## Setting the thickness of a hydrogen-capped film with (11-20) faces so that Si (P6_3/mmc) has the required electron affinity

Task: determine the thickness of a hydrogen-capped film with (11-20) faces for which the electron affinity of Si (P6_3/mmc) equals 3.69 eV to within 0.05 eV, using PBEsol calculations in the unnamed code. Restrict the search to 3.8, 7.7, 11.5 and 15.3 Å, since these are the only settings at which runs can be carried out.

Starting at 11.5 Å, the calculation gives 3.55 eV. This is too low, and one run does not show which way to go, so a second run is made at 3.8 Å. It gives 2.65 eV. Since the last step went the wrong way, 15.3 Å, on the opposite side, is tried next, giving 3.69 eV. This falls within the tolerance, which ends the search.